## Biaxial strain in the (0001) plane and the minimum direct gap of AlN (wurtzite)

The aim is to find the biaxial strain in the (0001) plane at which the minimum direct gap of AlN (wurtzite) reaches 4.295 eV, within 0.030 eV. Calculations with WC in FLEUR MaX-R8.1 are used to answer this. Structural relaxation preceded the calculations and was carried out with PBE. Because the runs were restricted to -1.5, -0.75, 0, +0.75 and +1.5 %, intermediate settings are not considered here.

For the first run, at 0 %, the value obtained is 3.981 eV. With the result below the target and no direction yet known, a second run at +1.5 % is needed. It gives 3.681 eV. Drawing a straight line through the two most recent results puts the target near -1.57 %. The closest setting that can be used, -1.5 %, yields 4.283 eV. Since the target of 4.295 eV is met within the tolerance, the search stops here.